Target for this search: a band gap of 0.81 eV, within 0.05 eV, among 10 crystals that contain indium. Candidates are calculated in turn with LDA in SIESTA.

Each candidate comes with a known mean atomic mass, listed here.

| candidate | mean atomic mass (u) |
|---|---|
| InP (rock salt) | 72.90 |
| InAuPd2 (P4/mmm) | 131.16 |
| Al4InSb5 (Cm) | 83.15 |
| Sr2InPO6 (Fm-3m) | 41.70 |
| Al2GaIn5N8 (Pm) | 50.62 |
| Sc2AlIn2N5 (R-3m) | 41.66 |
| AlGaIn2As2P2 (P1) | 67.27 |
| In3Ag (I4/mmm) | 113.08 |
| AlIn4Sb2As3 (R3m) | 95.45 |
| GaIn (R-3m) | 92.27 |

Guiding the choice is a rule from earlier results for crystals that contain indium: as mean atomic mass rises, band gap mostly falls.

Starting with InP, the calculation gives 0.00 eV.

The value lies below the target. A candidate with a lower mean atomic mass is needed. Sc2AlIn2N5, at 41.66 u, gives 1.28 eV.

From the last two results, a straight line points to a mean atomic mass of about 53.13 u. Closest to that is Al2GaIn5N8, with 50.62 u, which gives 0.78 eV.

The target of 0.81 eV is met by Al2GaIn5N8, with 0.78 eV, after three runs.